The aim is to determine the strain along [100] under uniaxial stress at which the volume per atom of SnPb2Se2S (Immm) reaches 26.91 Å³ to within 0.01 Å³. The question is addressed through calculations with PBEsol in VASP. Runs were possible at -1.5, -0.75, 0, +0.75 and +1.5 % only, and the discussion below is confined to these settings.

A first run is made at 0 %, yielding 26.84 Å³. At +1.5 %, the calculation gives 26.98 Å³. This setting was selected because the preceding value was too low and because stretching a crystal usually gives it more volume. A straight line through the last two results reaches the target at about +0.75 %. The nearest available setting is +0.75 %, which gives 26.91 Å³. This lies within the tolerance, and the search therefore ends after three runs.